# Search over strain along [100] under uniaxial stress for a chosen uniaxial stress of TiAu4 (I4/m)

Question: at which strain along [100] under uniaxial stress does the uniaxial stress of TiAu4 (I4/m) reach -0.53 GPa, within 0.10 GPa? Answered with MACE-MPA-0 calculations in MACE. Calculations can be done at -1.5, -0.75, +0.75 and +1.5 % only.

Starting at +0.75 %, the result is 0.59 GPa.

Current value: too high. It is known that more stretching needs more tensile stress. This points to -1.5 % as the next setting, and it gives -1.18 GPa.

A straight line through the last two runs reaches the target at about -0.67 %. Nearest available setting: -0.75 %, giving -0.59 GPa.

This meets the target within the tolerance, and no further runs are needed.